**Searching crystals that contain lead for a target formation energy**

r2SCAN calculations in GPAW, one candidate at a time, are used to find which of 9 crystals that contain lead has a formation energy of -0.34 eV/atom to within 0.08 eV/atom.

Candidates with their known mean atomic mass:

| candidate | structure | mean atomic mass (u) |
|---|---|---|
| Ge2PbSe3 | Immm | 98 |
| SiGe3Pb2 | P3m1 | 110 |
| RhPb2 | I4/mcm | 172 |
| Ti2SnPb3O9 | Pmm2 | 65 |
| Na2PbO2 | C2/c | 57 |
| MgPb3Se4 | Pm-3m | 120 |
| Ba4SnPbO8 | Cmmm | 72 |
| Tl4PbTe3 | I4/mcm | 176 |
| InPbBiTe4 | I-4m2 | 149 |

For crystals that contain lead, earlier results link mean atomic mass and formation energy: where the mean atomic mass is higher, the formation energy is mostly higher as well. This sets the order of the search. First candidate: Na2PbO2, formation energy -1.30 eV/atom. The result is too low. Moving to a higher mean atomic mass, Ge2PbSe3 at 98 u gives -0.28 eV/atom. That is within the tolerance around the target of -0.34 eV/atom, so this crystal is the answer. The search took two runs.